The aim is to find which of 10 films that contain molybdenum has an ionisation energy of 4.486 eV, within 0.100 eV. The ionisation energy is calculated with PBE in GPAW 26.7.0, one candidate at a time.

Earlier calculations provide the band gaps below for the candidates.

\begin{tabular}{lrrr}
\hline
candidate & crystal structure & film & band gap (eV) \\
\hline
Sr2RuMoO6(100) & I4/m & 11.2 Å & 0.19 \\
Ba2ZnMoO6(110) & Fm-3m & 5.8 Å & 2.06 \\
InMo3Te3(0001) & P6\_3/m & 9.2 Å & 0.17 \\
TlMo3Te3(0001) & P6\_3/m & 9.2 Å & 0.17 \\
MoSBr(001) & F-43m & 10.1 Å & 0.67 \\
CdMoSnO6(11-20) & P312 & 10.7 Å & 1.90 \\
SrMoO4(001) & I4\_1/a & 9.1 Å & 3.60 \\
SrMoGeO6(11-20) & P312 & 10.3 Å & 2.16 \\
ReMoTe2S2(110) & Imm2 & 10.2 Å & 0.20 \\
KAlMo2O8(10-10) & P-3m1 & 9.7 Å & 0.59 \\
\hline
\end{tabular}

In films that contain molybdenum, earlier results link a larger band gap mostly to a higher ionisation energy. This trend guides which candidate comes next.

The ionisation energy of SrMoO4(001), the first candidate, comes out as 7.194 eV. The value is above the target. A candidate with a smaller band gap, MoSBr(001) at 0.67 eV, gives 4.969 eV. To lower the result, ReMoTe2S2(110) is chosen for its smaller band gap of 0.20 eV. It gives 4.628 eV. The result is too high. Next is InMo3Te3(0001), whose band gap is smaller (0.17 eV), giving 4.486 eV. This crystal satisfies the target within tolerance and is the one sought.